One candidate at a time, the band gap of 8 crystals of space group I-4m2 is calculated with PBEsol in VASP 6.6.1 until one lies within 0.1 eV of 2.6 eV. Each candidate's mean atomic mass, known beforehand, appears in the table below.

```
candidate    mean atomic mass (u)
Cd3Hg2S5                    89.87
Ga3In2SbAs4                 86.03
NiPtSi                      93.95
MgScSe2I                    70.82
Si9Pb                       46.00
GeBi2Te4                   143.00
Mg3Be2Se4S                  43.89
Lu2ScInN4                   70.72
```

The choice draws on earlier results for crystals of space group I-4m2: those with a higher mean atomic mass mostly show a smaller band gap.

Starting with Si9Pb, the calculation gives 0.0 eV.

Too low. Next comes Mg3Be2Se4S, whose mean atomic mass is lower, at 43.89 u, and its result is 2.6 eV.

With this result, the crystal sought has been found.